The question here is at which biaxial strain in the (001) plane the in-plane stress of SiGe (P2_1/m) reaches 1.887 GPa, within 0.400 GPa. We answer it with PBE calculations in GPAW 26.7.0. Only the settings -2.4, -1.2, +1.2 and +2.4 % were available for the runs.

A first calculation at +2.4 % gives a value of 3.893 GPa. With the value too high, the choice of the next setting follows from the fact that more stretching needs more tensile stress. Accordingly, -1.2 % is tried next, and it yields -2.163 GPa.

A straight line through the last two runs reaches the target at about +1.2 %. The nearest available setting is +1.2 %, which gives 2.024 GPa. The result is close enough to the target of 1.887 GPa, and the search stops after three runs.

For reference, every run from the preceding steps is collected here in chronological order.

```
strain (%)  in-plane stress (GPa)
2.4                         3.893
-1.2                       -2.163
1.2                         2.024
```